Finding the share of Te replaced by Se that gives WTe2 (P6_3/mmc) a chosen volume per atom

Below, the share of Te replaced by Se is varied for WTe2 (P6_3/mmc) until its volume per atom lies within 0.30 Å³ of 25.47 Å³. The calculations were done in Quantum ESPRESSO with rev-vdW-DF2. Calculations are available only at the following settings: 0, 25, 50, 75 and 100 %.

The first run, at 75 %, gives 21.79 Å³. That is too low, and one run alone does not show which way to go, so a second run is made at 25 %. It gives 24.31 Å³. Drawing a straight line through the last two results, we expect the target at about 2 %. The run at 0 %, the nearest setting we can use, gives 25.68 Å³. The result lies within the tolerance, and no further runs are needed.